The aim is to find, among 10 crystals that contain tantalum, one whose density of states near the Fermi level is 0.492 states/eV per atom to within 0.030 states/eV per atom. Each candidate is calculated in turn with PBEsol, using VASP 6.6.1. Below is the mean nearest-neighbour distance of each candidate, as found in earlier calculations.

| candidate | mean nearest-neighbour distance (Å) |
|---|---|
| TiTaV2Ge2 (P4mm) | 2.5595 |
| Zr2TiTaSi4 (Pmmm) | 2.6225 |
| TaAl2Cu (I4/mmm) | 2.6715 |
| Ti3Ta2CuRh4 (P4mm) | 2.6753 |
| TaRu3 (Cu3Au type) | 2.7258 |
| Ta4Nb2N3 (Cm) | 2.1389 |
| Ta2CrCN2 (Imm2) | 2.0901 |
| ZrTaW2N4 (R-3m) | 2.1684 |
| ZrTa (P-3m1) | 2.9480 |
| Ta3Nb3Ge2 (R32) | 2.6299 |

In earlier results for crystals that contain tantalum, the ones whose mean nearest-neighbour distance is larger mostly have a density of states near the Fermi level that is higher, so the mean nearest-neighbour distance is a useful guide here.

Our first calculation is for Ta3Nb3Ge2 and gives 1.216 states/eV per atom. Being too high, this points towards a smaller mean nearest-neighbour distance. The candidate ZrTaW2N4, with a mean nearest-neighbour distance of 2.1684 Å, gives 0.480 states/eV per atom. So this is the one, and no further candidates need checking.